This entry records a search for the strain along [0001] under uniaxial stress at which Al2InAs3 (P3m1) attains a band gap of 0.688 eV to within 0.010 eV, using PBEsol in VASP 6.6.1. For this question the available runs cover 0, +0.8, +1.6 and +2.4 % only.

A first calculation at 0 % returns 0.790 eV. Too high at the extreme setting, so the next run moves inward. At +0.8 % the result is 0.725 eV. A straight line through the last two runs reaches the target at about +1.26 %. The nearest available setting is +1.6 %, which gives 0.654 eV. Between the neighbouring settings +0.8 % and +1.6 % the result passes the target of 0.688 eV, but neither of them lands within the tolerance. The best available is +1.6 %, which gives 0.654 eV, and a straight line drawn between the two results meets the target at about +1.22 %.